Target: a mean nearest-neighbour distance of 2.347 Å, within 0.001 Å, for Ga3AsP2 (P3m1). Setting varied: biaxial strain in the (0001) plane. Method: PBEsol in Quantum ESPRESSO 7.5. Calculations are available only at -2.25, -1.5, -0.75 and 0 %.

Starting at 0 %, the value is 2.367 Å. It is known that stretching a crystal usually moves its atoms apart. The value so far is too high, so the search continues with −1.5 %, which yields 2.355 Å. A straight line through the two latest results meets the target near −2.50 %, so the next run uses −2.25 % and gives 2.347 Å. That result meets the target of 2.347 Å within the tolerance. The search stops after three runs.